### Share of O replaced by N as a control on the distance to the site's neighbours of SiO2 (rutile)

Which share of O replaced by N gives SiO2 (rutile) a distance to the site's neighbours of 1.787 Å, within 0.001 Å? We answer this with LDA calculations in SIESTA 5.4.2. Runs are available at 0, 6.25, 12.5 and 25 % and at no other setting, so the answer must be one of these.

The first run, at 0 %, gives 1.770 Å. Our first choice is the setting at one end of the range, and the result is too low. Only one side is left to search. We continue with 6.25 %, which gives 1.787 Å. This hits the target. The answer is 6.25 %, with 1.787 Å.